Among 10 crystals that contain silver, we look for one whose formation energy equals −0.293 eV/atom within 0.040 eV/atom. VASP 6.6.1 calculates the formation energy at the PBE+U level for one candidate at a time.

The following table gives the mean atomic mass of every candidate.

```
candidate     structure  mean atomic mass (u)
Cr2Ag4O5           Fddd                 55.95
MgV2Ag2F14         C2/m                 31.99
Cr3CuAg4O8           P2                 48.69
Mn2Ag2TeO6         C2/m                 49.93
BaV4Ag3O12         Im-3                 42.83
FeAgBO3             P-1                 37.09
Gd11Ni4Ag9         Cmmm                122.31
Fe11AgO17            Cm                 34.28
CoAgSnO4           Imma                 49.93
Cr5Ag2Ge4O14         P1                 39.61
```

Earlier results show a trend within crystals that contain silver. A higher mean atomic mass mostly comes with a higher formation energy, which points to the next candidate. The first candidate is Cr5Ag2Ge4O14, with a formation energy of −1.833 eV/atom. The value undershoots, so we select Gd11Ni4Ag9, whose mean atomic mass of 122.31 u is higher. This gives −0.305 eV/atom. That result matches the target within the tolerance, and this crystal is the one the search looks for.